## On the share of Al replaced by In needed for a given volume per atom in AlP (zinc blende)

The question here is the share of Al replaced by In at which AlP (zinc blende) attains a volume per atom of 26.8 Å³, within 0.3 Å³, and it is answered by calculations with GFN1-xTB in tblite 0.8.0. Runs could be performed at 0, 25, 50 and 100 % and at no other settings.

To begin with, a run at 25 % gives 22.6 Å³.
A second run at 100 % is needed, because the value is too low and one run does not reveal which way to move. It gives 26.7 Å³.
Since this is within the tolerance of the target value, the search was complete after two runs.